## A worked search: maximum zone-centre phonon frequency without LO shift across crystals that contain tungsten

We have 14 crystals that contain tungsten and want one whose maximum zone-centre phonon frequency without LO shift is 886.26 cm⁻¹, give or take 30.00 cm⁻¹. The maximum zone-centre phonon frequency without LO shift is calculated with SIESTA at the PBEsol level, one crystal at a time.

The table below lists the volume per atom of each candidate, taken from earlier calculations.

| candidate | volume per atom (Å³) |
|---|---|
| Al3WN2 (Imm2) | 11.371 |
| WO3 (P6/mmm) | 15.085 |
| LuWO4 (Cmmm) | 12.495 |
| CaWO3 (cubic perovskite) | 12.230 |
| WSe3 (P4/mbm) | 34.594 |
| WSiO4 (Cmmm) | 9.394 |
| WMoSi4 (Cmmm) | 13.374 |
| Ti3WO8 (P2/m) | 10.584 |
| WAs2 (C2/m) | 17.028 |
| Ag2WO4 (spinel) | 14.171 |
| TaW2Mo (Pmmm) | 16.031 |
| TaW (Cmme) | 16.619 |
| WSi (WC type) | 14.763 |
| HfW2 (cubic Laves) | 17.931 |

We can use earlier results for crystals that contain tungsten here: those with a larger volume per atom mostly have a lower maximum zone-centre phonon frequency without LO shift, so this guides the choice.

First, WSe3: the calculation gives 345.37 cm⁻¹.

That falls short of the target, so we choose a candidate with a smaller volume per atom, namely HfW2 at 17.931 Å³. The calculation gives 279.04 cm⁻¹.

This time the rule of thumb fails: HfW2 is further from the target than before. So volume per atom is not all that counts, and we keep going. Since the value is too low, we look for a smaller volume per atom. WSiO4 has 9.394 Å³, and its result is 895.78 cm⁻¹.

This lies within the tolerance, so we have found our crystal after three runs.